Target: a band gap of 2.300 eV, within 0.100 eV, among 11 crystals that contain carbon. Each candidate is calculated in turn with TASK in GPAW 26.7.0. The crystal structures had been relaxed with r2SCAN before these calculations. For guidance, the table gives the already known mean atomic mass of every candidate.

| candidate | structure | mean atomic mass (u) |
|---|---|---|
| NiCO3 | R-3c | 23.7 |
| Y3InC | Pm-3m | 78.7 |
| Si7C | I-42m | 26.1 |
| Sc3C2F | P-3m1 | 29.6 |
| LiCNO | R3m | 12.2 |
| MgC2 | rutile | 16.1 |
| SrP2C | R-3m | 40.4 |
| Na4P3C4N | Fmm2 | 20.6 |
| NaPC | Pmmn | 22.0 |
| Sc3C2Br | P-3m1 | 39.8 |
| SrC2 | I4/mmm | 37.2 |

As earlier results for crystals that contain carbon show, a higher mean atomic mass usually means a smaller band gap. Candidates are chosen with this in mind. First up is Na4P3C4N, at 3.178 eV. The value is above target. A higher mean atomic mass should help, so Si7C (mean atomic mass 26.1 u) was run next and gives 0.803 eV. The next choice follows a straight line through the last two results, which reaches the target at a mean atomic mass near 22.6 u. Nearest remaining is NaPC (22.0 u), with 2.869 eV. On a linear estimate, the target corresponds to a mean atomic mass of about 23.1 u. Running NiCO3, the closest remaining candidate at 23.7 u, gives 2.676 eV. Search status: closed without a match. Based on the results so far and the rule guiding the search, the wanted crystal should have a mean atomic mass between 23.7 u and 26.1 u. None of the untried candidates falls in that range. The closest result was that of NiCO3, at 2.676 eV.